## Selecting one of the crystals that contain thallium by its Debye temperature

Which of 13 crystals that contain thallium has a Debye temperature of 205 K, within 5 K? The Debye temperature is calculated for one candidate at a time with PET-OMAD-S in UPET. Known volumes per atom from earlier calculations, one per candidate:

```
candidate,volume per atom (Å³)
YTlTeS (C2/m),28.464
TlCu2S2 (I4/mmm),18.286
Tl2Bi2Te3Se (Cm),32.295
LiTl (CsCl type),19.930
TlCuTe2 (I-42d),30.772
NaTlSb2S4 (C2/m),23.877
TlPd3 (I4/mmm),16.078
Sr2Zn4InTl (R-3m),22.097
Lu3TlC (Pm-3m),21.079
Ga3InTl4Se8 (P-42m),25.808
Tl2CdSnSb4 (Cm),35.352
Mg4TlSb (R-3m),25.670
Tl2SnSe3 (P-1),29.295
```

Earlier results for crystals that contain thallium show that those with a larger volume per atom mostly have a lower Debye temperature. This guides the choice. We begin with LiTl. Its Debye temperature comes out as 167 K. The result lies below the target. A crystal with a smaller volume per atom comes next, TlPd3 (16.078 Å³), and gives 243 K. A straight line through the last two results puts the target at a volume per atom of about 18.004 Å³. Of the remaining candidates, TlCu2S2 comes nearest (18.286 Å³) and gives 207 K. This crystal is the one that was looked for, so the search ends after three runs.